The question addressed here is which of 13 crystals of three elements has a band gap of 1.28 eV, within 0.05 eV. The band gap is calculated for one candidate at a time with HSE03 in VASP 6.6.1. The calculations rest on crystal structures obtained beforehand by relaxation with rev-vdW-DF2.

The table below gives the mean atomic mass, known in advance, for every candidate.

```
candidate	mean atomic mass (u)
Ge2Sb2Te5 (P-3m1)	114.09
MnPS3 (C2/m)	36.42
In2PCl (P-6m2)	74.02
CdPTe3 (R-3)	105.24
W3MoS8 (Pmm2)	75.33
GeBi2Te4 (R-3m)	143.00
Ge2SeS (Pmn2_1)	64.07
CdSnTe2 (P4mm)	121.58
Sc2Ge2S5 (P-3m1)	43.94
HgSnS2 (P-6m2)	95.86
MgSnS2 (P-6m2)	51.78
Pt4Se5S3 (P3m1)	105.95
ZnSnS2 (P-6m2)	62.05
```

Prior results for crystals of three elements suggest that the band gap is mostly smaller where the mean atomic mass is higher, and the search makes use of this relation. The search begins with HgSnS2, for which the calculation gives 0.53 eV. As the result is too low, ZnSnS2 is chosen next, its mean atomic mass of 62.05 u being lower. It produces 0.87 eV. The value lies below the target. The next candidate is therefore Sc2Ge2S5, with a lower mean atomic mass of 43.94 u, and its calculation yields 1.24 eV. The result matches the target of 1.28 eV, so this crystal is the one sought, found after three runs.